Aim: find which of 15 crystals that contain lutetium reaches a band gap of 4.101 eV, give or take 0.200 eV. Method PBEsol, program VASP 6.6.1, one crystal at a time. Earlier calculations give the following formation energy for the candidates:

```
candidate      structure  formation energy (eV/atom)
LuCuS2              P3m1                     -1.3892
LuNiP       half-Heusler                     -0.9911
LuYO3                R32                     -3.6212
CeLu2YO6             R32                     -3.5288
LaLuTaAsO8            Cm                     -2.7635
LuScC3N6              Cm                     -0.7881
LuYGa2O6            Imm2                     -2.7595
LuMnCo              Imma                     -0.1910
Lu2Sc2Si3          P-6m2                     -0.3391
KLuHf2Se6           Amm2                     -1.2063
LuNbSiGeO8         I-4m2                     -2.7152
LuCuHgAs2           P3m1                     -0.4660
NaLuPd6O8           Pm-3                     -1.2165
LuYAl2O6           I-42m                     -3.4221
Lu2ScNbO7             Cm                     -3.3430
```

My choice follows earlier results for crystals that contain lutetium, in which a higher formation energy mostly came with a smaller band gap.

1. I start with LuNiP: 0.518 eV.
2. The result is too low. Next is LuYO3, with a formation energy of -3.6212 eV/atom, which is lower. It gives 4.198 eV.

That is the one. I stop here.